To find where the density of YPtSb (half-Heusler) comes to 9.853 g/cm³, within 0.008 g/cm³, we vary the pressure and calculate each setting with PBEsol in Quantum ESPRESSO 7.5. We can compute the crystal only at 0, 0.5, 1, 1.5 and 2 GPa.

Starting at 0 GPa, we get 9.702 g/cm³. The value so far is too low. Since pressure raises the density, the next run moves to 0.5 GPa, which gives 9.745 g/cm³. We continue in the same direction to 1 GPa and obtain 9.788 g/cm³.

That step helped but fell short, and the next run goes further, to 2 GPa, yielding 9.871 g/cm³. With 1 GPa and 2 GPa on either side of the target, we choose 1.5 GPa between them and obtain 9.830 g/cm³. No setting meets the target. The neighbours 1.5 GPa and 2 GPa bracket 9.853 g/cm³, but both miss it by more than the tolerance allows. Of the two, 2 GPa comes closest with 9.871 g/cm³, and a straight line between them crosses the target near 1.78 GPa.